**Searching crystals that contain chromium for a target density of states near the Fermi level**

The task is to find, among 13 crystals that contain chromium, one with a density of states near the Fermi level of 0.645 states/eV per atom, to within 0.020 states/eV per atom. Each candidate needs its own LDA calculation in FLEUR. You start from structures that were already relaxed with rev-vdW-DF2. For each candidate you already know the mean atomic mass, as listed here.

```
candidate,structure,mean atomic mass (u)
CrSbCl,P3m1,69.7
CrAsCl,P3m1,54.1
CrPCl,P-6m2,39.5
CrSe2,CdI2 type,70.0
Cr2Ge2O5,P-3m1,36.6
Cr2BiIBr2,Pmm2,99.9
NbCrSe2S2,P2/m,61.2
CrS2,CdI2 type,38.7
CrFeSe2,P-4m2,66.4
Cr2PIBr2,Pmm2,70.3
VCrSe2S2,P3m1,54.2
NbCrSe2S2,P3m1,61.2
Cr2SbTe2,P6_3/mmc,96.2
```

We pick candidates with a simple rule that holds for crystals that contain chromium: a higher mean atomic mass usually comes with a lower density of states near the Fermi level.

You start with Cr2SbTe2, which gives 0.430 states/eV per atom. The value is too low. Next is Cr2PIBr2, whose mean atomic mass of 70.3 u is lower, and the result is 0.342 states/eV per atom. With Cr2PIBr2, the value moves the wrong way. The mean atomic mass does not tell the whole story, so you keep searching. To raise the value, you take CrAsCl, with a lower mean atomic mass (54.1 u), and obtain 1.438 states/eV per atom. A straight line through the last two results puts the target at a mean atomic mass of about 65.8 u. Of the candidates left, CrFeSe2 comes nearest with 66.4 u, and it gives 0.636 states/eV per atom. The value is close enough to 0.645 states/eV per atom, so this crystal is the answer.